We searched for the biaxial strain in the (001) plane that brought the volume per atom of WMo (CsCl type) to 15.710 Å³, within 0.030 Å³, using PBEsol calculations in VASP. Calculations were possible only at -1, 0, +1 and +2 %, so the search was restricted to these settings.

The first run, at 0 %, gave 15.522 Å³. The value at that point was too low. Since stretching a crystal usually gives it more volume, the next run used +1 %, which gave 15.723 Å³. The value fell within the tolerance around the target of 15.710 Å³, which ended the search.